For Si3N4 (P31c), we look for the biaxial strain in the (11-20) plane at which the density equals 2.99 g/cm³ within a tolerance of 0.01 g/cm³. The answer is found by running PET-OMat-S calculations in UPET at several settings. Because runs are possible only at -1.5, 0, +1.5 and +3 %, any setting outside this list lies beyond what the data set can address.

At 0 %, the starting point, the calculation yields 3.12 g/cm³. The result up to here was too high. Given that stretching a crystal usually lowers its density, the appropriate next setting was +1.5 %, and it gave 3.06 g/cm³. According to a linear estimate based on the last two runs, the target is reached at about +3.2 %. The nearest available setting is +3 %, where the result is 2.99 g/cm³. This meets the target of 2.99 g/cm³ within the tolerance, and the search stopped after three runs in total.